The question is which of 15 point defects in crystals that contain nitrogen reaches a change in volume per atom of 4.14 % within 0.40 %. Each candidate gets its own PBEsol calculation in VASP 6.6.1.

Earlier calculations give the following distance to the site's neighbours for the candidates:

| candidate | crystal structure | defect | mean distance to neighbours (Å) |
|---|---|---|---|
| AlGaPN | P3m1 | Fe-doped, cell of 36 atoms | 2.168 |
| Si2GeN4 | Imma | Se-doped, cell of 28 atoms | 2.299 |
| AlGa3In2N6 | P3m1 | 8.33% Cd | 2.180 |
| HfTiCN | R3m | B-doped, cell of 28 atoms | 2.236 |
| MoN2 | P6_3/mmc | V-doped, cell of 24 atoms | 2.035 |
| Nb2Mo2CN3 | P3m1 | 25% V | 2.112 |
| ZrTiN2 | R-3m | Mo-doped, cell of 28 atoms | 2.204 |
| InN | wurtzite | Mo-doped, cell of 36 atoms | 1.942 |
| NbCrN | P4/nmm | 12.5% Bi | 2.411 |
| Al3InN4 | P3m1 | 12.5% C | 2.112 |
| Ti4CN | Cmmm | W-doped, cell of 24 atoms | 2.080 |
| HgGeN2 | P3m1 | 11.1% Li | 2.059 |
| GaIn5N6 | P31m | Sn-doped, cell of 36 atoms | 2.113 |
| Cs4NCl | P-43m | Si-doped, cell of 24 atoms | 3.510 |
| GeN2 | Pa-3 | C-doped, cell of 24 atoms | 1.418 |

For point defects in crystals that contain nitrogen, earlier results suggest that the change in volume per atom is mostly larger when the distance to the site's neighbours is larger. I pick the next candidate with this in mind.

For Mo-doped InN, the first candidate, I get 0.14 %. Too low, so I move to a larger distance to the site's neighbours and pick NbCrN with 12.5% Bi (2.411 Å). The result is 3.91 %. That matches the target of 4.14 %, so the search ends here after two runs.